At which strain along [1-100] under uniaxial stress does the transverse strain of SiC (R3m) reach −0.389 %, within 0.040 %? This is determined here through r2SCAN calculations in the unnamed code. Calculations are available only at the following settings: -3, -1.5, +1.5 and +3 %.

The search begins at −1.5 %, which gives 0.213 %.

At this stage the result is too high. It is known that a crystal that is stretched in one direction usually shrinks across it. The search therefore moves to +1.5 %, where the value is −0.196 %.

A linear estimate from the last two results places the target near +2.9 %. At +3 %, the closest setting available, the value is −0.375 %.

The value is sufficiently close to the target of −0.389 %, and the search is complete after three runs.

Table of all runs, listed in the order of execution:

```
strain (%)	transverse strain (%)
-1.5	0.213
1.5	-0.196
3	-0.375
```